## Search over pressure for a given volume per atom of CdCuS2 (P-4m2)

The question is at which pressure the volume per atom of CdCuS2 (P-4m2) comes to 20.9 Å³, within 0.1 Å³. The runs use PBE in Quantum ESPRESSO. Runs are possible only at 0, 2, 4 and 6 GPa.

Run 1 is at 0 GPa. It gives 21.6 Å³. Result so far: too high. From physics, pressure lowers the volume per atom. The search therefore continues with 2 GPa, which gives 20.9 Å³. The result is close enough to the target. No further run is needed.